### Screening crystals of two elements for a prescribed minimum direct gap

Among 11 crystals of two elements, we look for one with a minimum direct gap of 3.7 eV within 0.2 eV. The minimum direct gap is calculated for one candidate at a time with HSE06 in Quantum ESPRESSO. The structures were not relaxed with the method used here but with LDA. The table gives the known mean atomic mass for every candidate.

<table>
<tr><th>candidate</th><th>structure</th><th>mean atomic mass (u)</th></tr>
<tr><td>BP</td><td>zinc blende</td><td>21</td></tr>
<tr><td>Li2S</td><td>antifluorite</td><td>15</td></tr>
<tr><td>SiO2</td><td>Fd-3m</td><td>20</td></tr>
<tr><td>NaF</td><td>P6_3/mmc</td><td>21</td></tr>
<tr><td>AlP</td><td>zinc blende</td><td>29</td></tr>
<tr><td>CsAu</td><td>CsCl type</td><td>165</td></tr>
<tr><td>NaF</td><td>zinc blende</td><td>21</td></tr>
<tr><td>TiO2</td><td>Fd-3m</td><td>27</td></tr>
<tr><td>K2S</td><td>antifluorite</td><td>37</td></tr>
<tr><td>Na2S</td><td>antifluorite</td><td>26</td></tr>
<tr><td>AlN</td><td>wurtzite</td><td>20</td></tr>
</table>

Among crystals of two elements, a higher mean atomic mass mostly goes with a smaller minimum direct gap. This is known from earlier results. We use it to choose the next candidate. The first calculation, for BP, gives 4.4 eV. The result is above the target. A higher mean atomic mass is chosen next: K2S, with 37 u, which gives 3.8 eV. The crystal therefore meets the target. No further candidates were examined.